Here the aim is to find, among 8 crystals that contain hafnium, one with a shear modulus of 103.87 GPa, within 4.00 GPa. The calculations use PBE in Quantum ESPRESSO 7.5 and cover one candidate at a time.

Below, the volume per atom of each candidate is given. All values stem from earlier calculations.

```
candidate              volume per atom (Å³)
HfTi2B6 (R-3m)                         9.08
ZrHf3N4 (Pm-3m)                       11.84
HfNiGe (half-Heusler)                 16.85
Hf3CrN4 (Pm-3m)                       11.29
HfO2 (rutile)                         12.76
ZrHfTiGeO8 (Pmmm)                     11.60
HfNiPb (half-Heusler)                 20.05
ScHfN2 (P4/mmm)                       11.53
```

Earlier results for crystals that contain hafnium show that those with a larger volume per atom mostly have a lower shear modulus. This guides the choice.

ZrHf3N4 is the first candidate. Its shear modulus is 154.14 GPa.

This is too high. So the next candidate should have a larger volume per atom. It is HfO2, with a volume per atom of 12.76 Å³. It gives 102.10 GPa.

This crystal is the one sought. The search took two runs.